**Results of the formation energy search over crystals that contain bismuth**

Among 13 crystals that contain bismuth, I looked for one with a formation energy of −0.42 eV/atom, within 0.09 eV/atom, calculating one at a time with PBEsol in the unnamed plane-wave code.

Here is the volume per atom for each candidate, taken from earlier calculations:

```json
[
  {"candidate": "AlBiO3", "structure": "R-3", "volume per atom (Å³)": 14.4},
  {"candidate": "PtBi2", "structure": "Pa-3", "volume per atom (Å³)": 25.3},
  {"candidate": "RbKBi2F8", "structure": "P2/m", "volume per atom (Å³)": 17.6},
  {"candidate": "AlGaBiAs", "structure": "P3m1", "volume per atom (Å³)": 27.1},
  {"candidate": "Na2BiSbTe4", "structure": "C2/m", "volume per atom (Å³)": 31.5},
  {"candidate": "KHf2BiO6", "structure": "I-42m", "volume per atom (Å³)": 13.4},
  {"candidate": "In2BiBr", "structure": "Imm2", "volume per atom (Å³)": 30.1},
  {"candidate": "BiVO4", "structure": "I4_1/a", "volume per atom (Å³)": 12.6},
  {"candidate": "Pb2BiSb3S6O6", "structure": "P1", "volume per atom (Å³)": 19.1},
  {"candidate": "SrAgBiSe3", "structure": "P2_1/m", "volume per atom (Å³)": 26.5},
  {"candidate": "Pt2SnBi", "structure": "P-6m2", "volume per atom (Å³)": 21.3},
  {"candidate": "Li3BiS3", "structure": "R3c", "volume per atom (Å³)": 19.1},
  {"candidate": "Li2Mg2BiAs", "structure": "P2_1/m", "volume per atom (Å³)": 19.9}
]
```

Among crystals that contain bismuth, a larger volume per atom has mostly gone with a higher formation energy in earlier results. That steered which candidate I picked next. PtBi2 came first and gave −0.24 eV/atom. Since the result was too high, I moved to a crystal with a smaller volume per atom, Pt2SnBi (21.3 Å³), and got −0.40 eV/atom. That puts it within the tolerance, so I stopped the search with this crystal.